This search looks for the pressure that brings the minimum direct gap of ZnO (wurtzite) to 1.311 eV, within 0.005 eV, using r2SCAN in VASP. Geometries come from an earlier relaxation with PBEsol. Runs are possible only at 0, 4, 8 and 12 GPa.

First run at 0 GPa gives 1.235 eV.

8 GPa comes next, because the first run, made at an extreme setting, gave too low a value and left settings on one side only. Result: 1.310 eV.

This is within the tolerance, so the search ends.